The question addressed is which strain along [100] under uniaxial stress brings the volume per atom of Si2N2O (Cmc2_1) to 12.032 Å³, within 0.010 Å³. Answers are obtained from PBE calculations carried out in VASP. Within this study, a crystal can be evaluated at -2, -1, 0, +1 and +2 % only.

The search begins at -1 %, where the result is 12.106 Å³. So far the value is too high. It is known that stretching a crystal usually gives it more volume. The search therefore moves to -2 %, and the result is 12.034 Å³. With this result inside the tolerance, the search is complete after two runs.